**How a crystal with a target work function is picked out from films with (11-20) faces that contain phosphorus**

The task is to find which of 10 films with (11-20) faces that contain phosphorus has a work function of 5.4 eV, within 0.1 eV. For this, the work function of one candidate after another is calculated with r2SCAN, using VASP.

The mean nearest-neighbour distance of each candidate is known from earlier calculations and is listed in the following table.

\begin{tabular}{lrrr}
\hline
candidate & crystal structure & film & mean nearest-neighbour distance (Å) \\
\hline
Nb2PC(11-20) & P6\_3/mmc & 6.5 Å & 2.2315 \\
MoP(11-20) & WC type & 4.8 Å & 2.3997 \\
In2AsP(11-20) & R-3m & 5.9 Å & 2.7208 \\
B5Sb2AsP2(11-20) & R3m & 5.2 Å & 1.9951 \\
NbP(11-20) & WC type & 8.2 Å & 2.4869 \\
AlGeP(11-20) & P3m1 & 5.9 Å & 2.3486 \\
SrZrPI(11-20) & R3m & 6.0 Å & 2.7766 \\
AlP(11-20) & NiAs type & 10.7 Å & 2.4311 \\
GaBP2(11-20) & R3m & 5.3 Å & 2.0343 \\
AlIn2SbP2(11-20) & P-3m1 & 5.7 Å & 2.6041 \\
\hline
\end{tabular}

Among films with (11-20) faces that contain phosphorus, a larger mean nearest-neighbour distance has mostly been found together with a smaller work function in earlier results. The search is guided by this rule.

The calculation is first made for AlGeP(11-20), giving 5.2 eV. The value is too low. The next candidate is therefore Nb2PC(11-20), whose mean nearest-neighbour distance of 2.2315 Å is smaller, and 4.2 eV is found for it. The rule of thumb does not hold for Nb2PC(11-20): its result has moved away from the target. Other factors besides mean nearest-neighbour distance must play a part, and the search is continued. A smaller mean nearest-neighbour distance should bring the value up, so B5Sb2AsP2(11-20) is chosen, with 1.9951 Å. Its result is 5.4 eV. This crystal is therefore the one that was looked for, and the search is complete.